In this exercise, the biaxial strain in the (0001) plane is varied until the volume per atom of HfSnSe2S2 (P3m1) lies within 0.090 Å³ of 23.073 Å³. The volume per atom is calculated with PET-OMat-S+D3(BJ) in UPET 0.3.1. For this exercise, the available settings are limited to -3, -1.5, 0, +1.5 and +3 %.

We start at 0 % and obtain 23.558 Å³. So far the result is too high, and it is known that stretching a crystal usually gives it more volume. The search therefore continues with -3 % and obtains 22.619 Å³. A straight line through the last two runs reaches the target at about -1.5 %. The nearest available setting is -1.5 %, which gives 23.080 Å³. That is close enough to 23.073 Å³ to lie within the tolerance, so the search stops after three runs.